# The band gap across crystals of space group C2 and the search for a target value

Which of 10 crystals of space group C2 has a band gap of 3.70 eV, within 0.10 eV? The band gap is calculated for one candidate at a time with revPBE in SIESTA.

The table below lists the mean nearest-neighbour distance of the candidates, as obtained in earlier calculations.

| candidate | mean nearest-neighbour distance (Å) |
|---|---|
| HfCdSi2O7 | 1.7435 |
| HfTi2O6 | 1.8412 |
| Si3SnS8 | 2.1970 |
| CdSi2GeO7 | 1.7295 |
| Al8Ag2PtRu | 2.6496 |
| CdSi2PbO7 | 1.7643 |
| Al8Cu2PtRu | 2.5719 |
| Zr2HfO6 | 1.9664 |
| TiCdSi2O7 | 1.7293 |
| CdSi2SnO7 | 1.7479 |

Among crystals of space group C2, a larger mean nearest-neighbour distance has mostly gone together with a smaller band gap in earlier results, and the choice of candidates is guided by this.

The search begins with Al8Ag2PtRu. Its band gap is 0.00 eV.

The result lies below the target. Moving to a smaller mean nearest-neighbour distance, we calculate HfTi2O6 (mean nearest-neighbour distance 1.8412 Å) and find 3.65 eV.

The search thus ends with this crystal, which meets the target within the tolerance.